### Biaxial strain in the (0001) plane as a means of fixing the effective electron mass of AlAgPt3O8 (R3m)

This experiment determines, with PBEsol in VASP, the biaxial strain in the (0001) plane at which AlAgPt3O8 (R3m) has an effective electron mass within 0.010 mₑ of 1.038 mₑ. No setting other than -2, -1, 0 and +1 % can be used in the runs.

The first run is made at −2 % and gives 0.964 mₑ. Since the result at the extreme setting was already too low, the search continues on the one remaining side with 0 %, which gives 1.075 mₑ. On a linear estimate the target lies at about −0.7 %. Of the settings available, −1 % is nearest. It gives 1.003 mₑ. The search ends without a match. Settings −1 % and 0 % are adjacent, and their results bracket the target of 1.038 mₑ, yet both fall outside the tolerance. The closest is −1 %, giving 1.003 mₑ. Linear interpolation between them places the target at about −0.5 %.